## Finding the biaxial strain in the (0001) plane that gives MgZnO2 (R-3m) the wanted minimum direct gap

So here's the problem: for MgZnO2 (R-3m), what biaxial strain in the (0001) plane gives a minimum direct gap of 5.85 eV, to within 0.01 eV? We'll work it out with PBE0@PBE calculations in GPAW 26.7.0. Just so it's clear, the relaxation of the structures was done earlier, with PBEsol. We can only run the calculation at a fixed set of settings, namely -4.5, -3, -1.5 and 0 %.

So first we try 0 %. That gives 5.57 eV. So the opening run was at the edge of the range, and it gave too low a value. There is no room to go further out, which means every remaining candidate is on one side. We take −3 % next and get 5.78 eV. A linear estimate from the last two points puts the target near −4.0 %. So we go to −4.5 %, the closest available setting, and get 5.85 eV. This is close enough to the target of 5.85 eV, and we can stop.

Here are all the runs described above, in the order they were made.

\begin{tabular}{lr}
\hline
strain (\%) & minimum direct gap (eV) \\
\hline
0 & 5.57 \\
-3 & 5.78 \\
-4.5 & 5.85 \\
\hline
\end{tabular}